# Screening films with (100) faces for a target ionisation energy

Among 11 films with (100) faces, a crystal is sought whose ionisation energy lies within 0.07 eV of 5.45 eV. The ionisation energy is obtained candidate by candidate from PBEsol calculations in VASP 6.6.1.

The mean nearest-neighbour distance of each candidate is known from earlier calculations and is listed below.

| candidate | crystal structure | film | mean nearest-neighbour distance (Å) |
|---|---|---|---|
| HfTiO4(100) | I-4m2 | 5.8 Å | 1.89 |
| CaLi2SiO4(100) | I-42m | 5.0 Å | 1.78 |
| Al5SbAs4(100) | I-4m2 | 8.2 Å | 2.46 |
| InBAsP(100) | Pmn2_1 | 3.7 Å | 2.07 |
| HfGeO4(100) | Cmmm | 9.8 Å | 1.90 |
| ZnGeN2(100) | Pna2_1 | 10.9 Å | 1.85 |
| NaZnSb(100) | P4/nmm | 4.4 Å | 2.76 |
| InAlN2(100) | Pmn2_1 | 8.2 Å | 1.91 |
| TiGeO4(100) | Pmn2_1 | 8.7 Å | 1.80 |
| Zn5TeSeS3(100) | Imm2 | 7.9 Å | 2.33 |
| CoIrSi2(100) | P2_1 | 4.6 Å | 2.33 |

Within films with (100) faces, earlier results suggest that the ionisation energy is mostly lower where the mean nearest-neighbour distance is larger. The candidates are chosen with this in mind.

The search started from Zn5TeSeS3(100), for which the calculated ionisation energy is 5.16 eV. Since the value falls short of the target, the next candidate was chosen with a smaller mean nearest-neighbour distance. This is InBAsP(100), at 2.07 Å, and the result was 5.46 eV. This crystal is therefore the one sought, and the search is concluded after two runs.